This problem asks for the biaxial strain in the (0001) plane that brings the minimum direct gap of Ga3InSe2S2 (P3m1) to 0.96 eV, within 0.02 eV. Each run is an optB88-vdW calculation in SIESTA. A run may be performed at each of the settings -2.25, -1.5, -0.75 and 0 %, but at no other setting.

Starting at 0 %, the calculation gives 0.66 eV.
The first run, at the extreme setting, gave a value that was too low, which leaves only one direction open. The run at -1.5 % comes next and yields 0.97 eV.
The result agrees with the target of 0.96 eV within the tolerance, so the search is complete after two runs.
Interpolated between the runs, the value 0.96 eV itself lies at about -1.452 %.